At which biaxial strain in the (100) plane does the volume per atom of MoP2 (Cmc2_1) reach 14.15 Å³, within 0.04 Å³? We answer this with PBEsol calculations in the unnamed code. Only the settings -2, -1, 0, +1 and +2 % are available, so the search is limited to these values.

At 0 %, the first result is 14.36 Å³. Because stretching a crystal usually gives it more volume and the current value is too high, the next setting to try is -1 %. This yields 14.17 Å³. The result matches the target within the tolerance, so we stop here.